The question considered here is the number of layers at which MoSe2 (R3m) attains a band gap of 1.59 eV, with a tolerance of 0.04 eV. Calculations with HSE06@PBE, carried out in GPAW 26.7.0, are used to answer it. The geometries were not optimized with the present method. They had been relaxed with PBE+D3(BJ) in advance. Calculations are available only at 1, 2, 3 and 4 layers.

Initially, a run is made at 3 layers. It returns 1.38 eV. This is below the target. As a single run does not show which direction to take, a second run is made at 4 layers. It gives 1.27 eV. The result moved the wrong way. A run at 1 layer, on the opposite side, gives 2.10 eV. The results at 1 layer and 3 layers lie on either side of the target. A run at 2 layers, which falls between them, gives 1.60 eV. The run at 2 layers, giving 1.60 eV, satisfies the target. The search is complete after four runs.